This section describes a search: at which pressure does the volume per atom of GeTe (R3m) come to 25.8 Å³, within 0.1 Å³? The calculations were done with AM05, using VASP. For this question the available settings are 0, 1, 2, 3 and 4 GPa. Intermediate values cannot be run.

Our starting point is 3 GPa, which gives 24.8 Å³.

The result so far is too low, and pressure lowers the volume per atom. On that basis the search continues with 1 GPa, which returns 25.8 Å³.

That is within tolerance: 1 GPa gives 25.8 Å³, against a target of 25.8 Å³.